# Which biaxial strain in the (0001) plane gives LiAlO2 (R-3m) the density we want

The question is at which biaxial strain in the (0001) plane the density of LiAlO2 (R-3m) reaches 3.467 g/cm³, within 0.010 g/cm³. I answer it with PBEsol calculations in VASP 6.6.1. Keep in mind that the setup allows -2.4, -1.2, 0, +1.2 and +2.4 % and nothing else.

The first result, at 0 %, is 3.401 g/cm³. So far the value comes out too low. I choose −1.2 % next because stretching a crystal usually lowers its density, and it gives 3.474 g/cm³.

That settles it: −1.2 % gives 3.474 g/cm³, within range of 3.467 g/cm³. By interpolation between the runs, the value would be exactly 3.467 g/cm³ at about −1.08 %.